At which biaxial strain in the (001) plane does the mean nearest-neighbour distance of Ti2Cd (I4/mmm) reach 2.8172 Å, within 0.0010 Å? Calculations with PBEsol in the unnamed plane-wave code answer this. Calculations are available only at the following settings: -0.8, 0, +0.8 and +1.6 %.

At +0.8 %, the result is 2.8079 Å.

The value so far is too low. Since stretching a crystal usually moves its atoms apart, the next run moves to +1.6 %, which gives 2.8169 Å.

The result is close enough to the target of 2.8172 Å, and the search stops here.